**A set bulk modulus sought among crystals that contain aluminium**

Of 10 crystals that contain aluminium, one was sought with a bulk modulus of 181.3 GPa, within 5.0 GPa. The bulk modulus was calculated candidate by candidate, using PET-MAD-S 1.6 in UPET.

Known from previous calculations, the mean nearest-neighbour distance of the candidates was as follows.

```
candidate    structure  mean nearest-neighbour distance (Å)
La3AlP           Pm-3m                                 3.00
Al3Ga2As5          R3m                                 2.46
Al5RhW2         P4/mmm                                 2.69
AlGa2InSb3P         P1                                 2.55
AlGa5Sb3P3          Cm                                 2.44
AlCuO2        P6_3/mmc                                 1.87
AlIn2SbAs2        Imm2                                 2.60
Al2Ga2InAs5        R3m                                 2.47
Al6Sb2AsP3          C2                                 2.45
Sc2AlN3          P-3m1                                 2.15
```

Earlier results for crystals that contain aluminium showed that those with a larger mean nearest-neighbour distance mostly had a lower bulk modulus. This guided the choice of candidates.

A first calculation on Al5RhW2 gave a bulk modulus of 165.8 GPa. The last result was below the target. Next was AlIn2SbAs2, chosen for its smaller mean nearest-neighbour distance of 2.60 Å, and it gave 54.2 GPa. The run on AlIn2SbAs2 did not follow the rule of thumb and took the result away from the target. Other factors besides the mean nearest-neighbour distance were at work. The search went on. Since the value was too low, the next candidate needed a smaller mean nearest-neighbour distance. AlCuO2, at 1.87 Å, was run and gave 178.4 GPa. That matched the target of 181.3 GPa within the tolerance, and the search among crystals stopped here.